The question here is at which pressure the lattice parameter c of GaAlP2 (P3m1) reaches 6.2973 Å, within 0.0080 Å. We'll answer it with PBEsol calculations in ABINIT. The runs are limited to 0, 2, 4 and 8 GPa, with nothing in between.

We start at 0 GPa and get 6.3399 Å.
So far the result is too high. The physics helps here: pressure usually shortens the lattice parameters. Following that, we pick 2 GPa, which comes out at 6.2954 Å.
This result meets the target within the tolerance, and with two runs made, we're finished.